The question addressed here is which of 13 crystals that contain aluminium has a minimum direct gap of 2.31 eV, within 0.20 eV. The minimum direct gap is calculated for one candidate at a time with WC in SIESTA. Structural relaxation preceded these calculations and was performed with PBE.

The candidates and their known values of the mean atomic mass are presented in the following table.

| candidate | structure | mean atomic mass (u) |
|---|---|---|
| AlGa2P3 | P3m1 | 43.23 |
| Al2SeS | Pmn2_1 | 41.25 |
| AlIn5P6 | P-4m2 | 65.58 |
| ScAl3Ga2N6 | P3m1 | 29.12 |
| AlIn3N4 | C2/m | 53.43 |
| AlInCu2O4 | C2/m | 41.61 |
| AlGaIn2N4 | Pm | 47.80 |
| ScZnAlC2 | P-4m2 | 32.27 |
| AlGaIn2O6 | R3 | 42.23 |
| YScAlN3 | P2_1 | 33.81 |
| AlInCdO4 | R3m | 45.46 |
| YAlSi2O7 | C2/m | 25.82 |
| AlF3 | R-3c | 20.99 |

Among crystals that contain aluminium, previous calculations indicate that a higher mean atomic mass generally accompanies a smaller minimum direct gap. The search is directed accordingly.

1. The first calculation concerns AlInCdO4 and yields a minimum direct gap of 0.96 eV.
2. Because this value is below the target, the next calculation concerns YScAlN3, whose mean atomic mass is lower, at 33.81 u. It returns 2.23 eV.

Accordingly, this is the crystal sought, and no further candidates need to be examined.